The task is to identify, from 10 crystals that contain molybdenum, a crystal whose formation energy equals -0.5847 eV/atom within 0.0500 eV/atom. I proceed candidate by candidate, calculating the formation energy with LDA in SIESTA. I begin with the mean nearest-neighbour distance of the candidates, known from earlier calculations and given in the table below.

| candidate | mean nearest-neighbour distance (Å) |
|---|---|
| WMo3Se2S6 (Cm) | 2.4113 |
| HfMoN (P3m1) | 2.1332 |
| Ta2WMoN4 (P3m1) | 2.1590 |
| Mo2Te3Se (P3m1) | 2.6572 |
| Ti2NbMoS8 (P-6m2) | 2.4140 |
| NbMo3Se4S4 (Pm) | 2.4407 |
| WMoTe4 (Pmma) | 2.7189 |
| ZrTa2MoSi2 (Fmm2) | 2.5840 |
| TaMoSe2S2 (P3m1) | 2.4636 |
| WMo2 (P-3m1) | 2.7047 |

To choose among the candidates, I rely on a trend seen in earlier results for crystals that contain molybdenum: where the mean nearest-neighbour distance is larger, the formation energy is mostly higher as well. For Ta2WMoN4, the first candidate, I obtain -1.3452 eV/atom. As the value is too low, I went on to TaMoSe2S2, whose mean nearest-neighbour distance of 2.4636 Å is larger. The calculation gives -0.9866 eV/atom. Since the value falls short of the target, the next candidate should have a larger mean nearest-neighbour distance. I chose Mo2Te3Se (2.6572 Å) and obtained -0.3535 eV/atom. A linear estimate from the last two results places the target near a mean nearest-neighbour distance of 2.5865 Å. The closest remaining candidate is ZrTa2MoSi2 (2.5840 Å), which gives -0.5636 eV/atom. The search is over: this is the crystal that meets the target of -0.5847 eV/atom.